To find out at which pressure the lattice parameter a of ZnAg6Sn (Pmm2) equals 4.6159 Å to within 0.0050 Å, a series of PBEsol calculations was run in VASP. Only the settings 0, 2.5, 5 and 10 GPa were available for the runs.

Starting at 0 GPa, the calculation returns 4.6738 Å. Physics gives a clear hint here: pressure usually shortens the lattice parameters. With the value too high, the next setting to try was 5 GPa, and it produced 4.6160 Å. As this falls within the allowed deviation from 4.6159 Å, the search stopped here, having taken two runs in total.